**Screening of crystals that contain magnesium for a target density**

The task was to find which of 12 crystals that contain magnesium has a density of 4.99 g/cm³, within 0.20 g/cm³. The density was calculated for one candidate at a time with PBEsol in VASP. The candidates and their known mean atomic mass were as follows.

| candidate | structure | mean atomic mass (u) |
|---|---|---|
| Na4Mg2SeS3 | Pmm2 | 31.6 |
| Cs3Mg3BrCl8 | Cm | 55.7 |
| MgInPO5 | P2_1/c | 31.3 |
| SrYbMg4Sb4 | P2/m | 84.5 |
| MgZn3Se2S2 | Cmm2 | 55.3 |
| Mg3HgTe2S2 | P3m1 | 74.1 |
| Mg2ScPO2 | I4/mmm | 26.1 |
| MgZnSi2N4 | Pc | 25.2 |
| MgVO3 | Cmcm | 24.6 |
| Mg4CdS5 | I-4m2 | 37.0 |
| MgTiPt2 | P4/mmm | 115.6 |
| Mg4AuRh3 | Im-3m | 75.4 |

Earlier results for crystals that contain magnesium showed that those with a higher mean atomic mass mostly had a higher density. This trend was used to choose the next candidate.

Run one was done for Mg3HgTe2S2 and gave 4.40 g/cm³. To bring the value up, a higher mean atomic mass was needed. SrYbMg4Sb4, at 84.5 u, was calculated and returned 4.91 g/cm³. The requirement was met, and no further crystals were examined.